We want the biaxial strain in the (001) plane that brings the in-plane stress of TaWC2 (P4/mmm) to 12.543 GPa, allowing 1.000 GPa either way. Calculations with PBEsol in VASP settle this. The settings we can compute are limited to -1.5, -0.75, +0.75 and +1.5 %.

To begin with, we calculate at -0.75 % and get -7.461 GPa.
With the value too low at this point, the physics helps: more stretching needs more tensile stress. Following that, the next setting is +1.5 %, which gave 12.684 GPa.
That falls within the tolerance, which finishes the search after two runs.